This memo covers a search through 16 crystals that contain cadmium for a formation energy of -0.731 eV/atom, with a tolerance of 0.040 eV/atom. I run vdW-DF-C09 calculations in SIESTA on one candidate at a time. The mean atomic mass is already known for every candidate and is listed below.

| candidate | structure | mean atomic mass (u) |
|---|---|---|
| Cd3Sn5S8 | Fmm2 | 74.20 |
| La2Mg3Cd5 | Amm2 | 91.28 |
| CdH2O2 | P-3m1 | 29.28 |
| CdGe4S5 | I4/mmm | 56.32 |
| Cd3Sn5Se8 | Fmm2 | 97.66 |
| CdGeTeSe | P-6m2 | 97.90 |
| Mg2Zn2CdO5 | Imm2 | 37.18 |
| Zn2CdTe3 | I-4m2 | 104.33 |
| CsKCdSe2 | P-4m2 | 88.47 |
| Cd4HgSe5 | Cm | 104.51 |
| CdSe | rock salt | 95.69 |
| MgZnCd2Se4 | Cm | 78.80 |
| MgCdTe2 | R3m | 97.98 |
| CdSb2 | Pna2_1 | 118.64 |
| Cd4HgTe5 | Cm | 128.82 |
| Cd3TeSe2 | I-4m2 | 103.80 |

For crystals that contain cadmium, earlier results link a higher mean atomic mass to a higher formation energy in most cases. That guided which candidate I took.

Starting with MgCdTe2, I obtain a formation energy of -0.534 eV/atom.

Since the result is above the target, I picked a crystal with a lower mean atomic mass: CsKCdSe2, at 88.47 u. It gives -0.758 eV/atom.

That is within tolerance of the target, so this is the crystal the search was for.